## Searching films with (11-20) faces for a wanted ionisation energy

The target is an ionisation energy of 5.551 eV, within 0.040 eV, among 11 films with (11-20) faces. Each candidate's ionisation energy is calculated in turn with HSEsol in VASP. The geometries come from a prior relaxation with PBE. Below is the band gap of each candidate, taken from earlier calculations.

```
candidate          crystal structure                    film  band gap (eV)
Al2InP2N(11-20)                 P3m1                   3.7 Å          2.808
Ge2SnTeSe2(11-20)               P3m1                   4.1 Å          1.533
YScO3(11-20)                    P3m1                   7.1 Å          4.194
LaCuO2(11-20)                      –  8 Å, La at the surface          3.562
In2SbAs(11-20)                  P3m1                   6.8 Å          1.287
Pb2TeSe(11-20)                  R-3m                   4.5 Å          1.875
BaYbPBr(11-20)                   R3m                   6.7 Å          1.282
SnPb2SeS2(11-20)                P3m1                   4.3 Å          2.009
AlInSbP(11-20)                  P3m1                   4.3 Å          2.377
In3SbAsP(11-20)                 P3m1                   4.4 Å          2.030
HgZnTe2(11-20)                  P3m1                   4.5 Å          2.717
```

Among films with (11-20) faces, a larger band gap has mostly gone with a higher ionisation energy in earlier results. That guided the choice here.

In2SbAs(11-20) comes first. The calculation gives 5.449 eV. That is too low, so the next candidate has a larger band gap: Ge2SnTeSe2(11-20), at 1.533 eV. It gives 5.394 eV. Against the rule of thumb, Ge2SnTeSe2(11-20) moved the value away from the target. The band gap evidently does not decide alone. I continued from there. Since the value is too low, the next choice is Pb2TeSe(11-20), whose band gap is larger at 1.875 eV. The result is 5.301 eV. Contrary to expectation from band gap, the result for Pb2TeSe(11-20) lies further from the target. The search continues with another candidate. Since the value is too low, the next choice is In3SbAsP(11-20), whose band gap is larger at 2.030 eV. The result is 5.560 eV. This is the crystal I was looking for, so the search ends here.